Target: a Poisson's ratio of 0.3265 within 0.0030 for CdTe (zinc blende). Variable: share of Cd replaced by Zn. Calculations: PBEsol, VASP 6.6.1. The admissible settings are 0, 25, 50, 75 and 100 %, and no others.

Run 1 (100 %): 0.2933. Since the first run already sat at an end of the range and came out too low, every remaining candidate lies on one side of it. Next: 75 %. Result: 0.3132. The last two runs, joined by a straight line, put the target near 58 %. Run at 50 %, the closest available: 0.3265. This is close enough to the target, and the search ends here after three runs.